### Si3Ge7 (R3m): finding the pressure that gives the wanted volume per atom

Goal: a volume per atom of 23.53 Å³ for Si3Ge7 (R3m), within 0.03 Å³, by adjusting the pressure. Calculations: GFN1-xTB, tblite. I have 0, 0.5, 1 and 2 GPa to choose from when setting up runs, and nothing in between.

I started at 0.5 GPa, which gives 23.46 Å³.

The result so far is too low. Since pressure lowers the volume per atom, I moved to 0 GPa, which gives 23.62 Å³.

The search ends without a match. The target of 23.53 Å³ lies between the results for 0 GPa and 0.5 GPa, which are neighbouring settings, but neither is within the tolerance. The closest is 0.5 GPa, with 23.46 Å³. A straight line between the two results reaches the target at about 0.28 GPa.